Starting from 13 crystals of four elements, candidates were calculated one by one with TM in VASP to find one with a formation energy of -3.47 eV/atom, within 0.10 eV/atom. For each candidate, the volume per atom from earlier calculations is given here.

```
candidate   structure  volume per atom (Å³)
La2MgHfO6         R-3                 12.94
La2MgTiO6         R-3                 12.13
KLiNb2O6           R3                 12.40
MgZrInIr        F-43m                 17.72
AlIrWMo          Pmmm                 14.76
NiCuAu2Sn2       Immm                 17.20
Sr4WMoO8         Cmmm                 14.31
ZrHfTiN3         Imm2                 11.09
Ta2WMoN4         Pmm2                 10.47
PtIrWMo          Pmmm                 14.90
MgZrTlIr        F-43m                 18.06
MgV2ZnO6         Amm2                 14.08
MgZrAlIr        F-43m                 16.37
```

Among crystals of four elements, a larger volume per atom mostly went with a higher formation energy in earlier results, and the search made use of this.

The first candidate was Sr4WMoO8, with a formation energy of -2.58 eV/atom. The result was above the target, and the next candidate was chosen with a smaller volume per atom. This was La2MgHfO6 (12.94 Å³), which gave -3.49 eV/atom. This crystal satisfied the target within the tolerance, and no further candidates were checked.